# Density of SnO2 (rutile) as a function of biaxial strain in the (001) plane

Target: a density of 6.632 g/cm³ ± 0.010 g/cm³ for SnO2 (rutile). Parameter varied: biaxial strain in the (001) plane. Method: PET-MAD-S 1.6, UPET. The available settings are limited to 0, +1, +2 and +3 %, and each run uses one of these.

First setting: 0 %. Result: 6.904 g/cm³. The current result is too high. It is known that stretching a crystal usually lowers its density, so the search moves to +1 %, where the value is 6.813 g/cm³. A straight line through the last two runs reaches the target at about +3.0 %. The nearest available setting is +3 %, which gives 6.630 g/cm³. This is within the tolerance, and the search ends.

For reference, the complete set of runs is given below in the order of execution.

| strain (%) | density (g/cm³) |
|---|---|
| 0 | 6.904 |
| 1 | 6.813 |
| 3 | 6.630 |